Calculations with PBE in SIESTA 5.4.2 were run to find the biaxial strain in its plane that brings the work function of TaMoSe4 (single layer) to 5.519 eV, within 0.006 eV. Before these calculations, all structures had been relaxed with PBEsol. For this search, the permitted settings are -2.4, -1.2, 0, +1.2 and +2.4 % and no others.

The first run, at 0 %, gives 5.548 eV.

Too high so far. A single run cannot show the direction, so the next run is at +1.2 %, which gives 5.584 eV.

Drawing a straight line through the last two results puts the target near -1.0 %, so the next run is at -1.2 %. It gives 5.518 eV.

With this, the search is complete after three runs.